Finding the biaxial strain in the (0001) plane that gives Mn6PdRu (P-6m2) its wanted density

For Mn6PdRu (P-6m2), we search for the biaxial strain in the (0001) plane that brings the density to 9.717 g/cm³, within 0.020 g/cm³. Each run uses PBEsol in Quantum ESPRESSO. The available runs use -0.75, 0, +0.75 and +1.5 %, and nothing lies in between.

We start at +0.75 % and obtain 9.781 g/cm³. At this point the value is too high. The next run uses +1.5 %, because stretching a crystal usually lowers its density, and it gives 9.681 g/cm³. No available setting meets the target of 9.717 g/cm³. The neighbouring settings +0.75 % and +1.5 % bracket it, yet both miss the tolerance. Of the two, +1.5 % comes closest at 9.681 g/cm³, and a linear interpolation places the target near +1.23 %.